### The strain along [010] under uniaxial stress at which TiAl2 (Cmmm) reaches a set mean nearest-neighbour distance

The task is to find the strain along [010] under uniaxial stress at which the mean nearest-neighbour distance of TiAl2 (Cmmm) reaches 2.854 Å, within 0.001 Å. Calculations with EAM in LAMMPS answer this. Calculations are available only at -1, 0, +1 and +2 %.

At 0 %, the first run gives 2.836 Å. A result that is too low calls for a change of setting. The change is chosen because stretching a crystal usually moves its atoms apart. +1 % is taken next. It yields 2.844 Å. The last two runs define a straight line. It meets the target at about +2.3 %. The next run is at +2 %, the nearest available setting, and gives 2.854 Å. The target of 2.854 Å is reached within the tolerance. The search ends after three runs.

For reference, the following table gives every run in the order in which it was made.

```
strain (%)	mean nearest-neighbour distance (Å)
0	2.836
1	2.844
2	2.854
```